# Maximum zone-centre vibration frequency of HgS (zinc blende) as a function of share of S replaced by Se

The aim is to find the share of S replaced by Se at which HgS (zinc blende) has a maximum zone-centre vibration frequency of 346.3 cm⁻¹, within 1.0 cm⁻¹. The maximum zone-centre vibration frequency is calculated with Stillinger-Weber in LAMMPS. Calculations are available only at 0, 25, 50, 75 and 100 %.

A first calculation at 75 % gives 328.8 cm⁻¹. This is too low, and one run does not show in which direction to go, so a second run is made at 100 %. It gives 216.3 cm⁻¹. The value moved away from the target. A run on the other side, at 50 %, gives 338.2 cm⁻¹.

The change was in the right direction, though too small, so 25 % is tried next, with 343.4 cm⁻¹. A linear estimate from the last two runs places the target near 11 %. The closest setting that can be run is 0 %, and it gives 349.1 cm⁻¹. None of the available settings gives a result within the tolerance. The target 346.3 cm⁻¹ lies between the results of the neighbours 0 % and 25 %. The closer one is 0 %, at 349.1 cm⁻¹. A linear estimate places the target at about 12 %.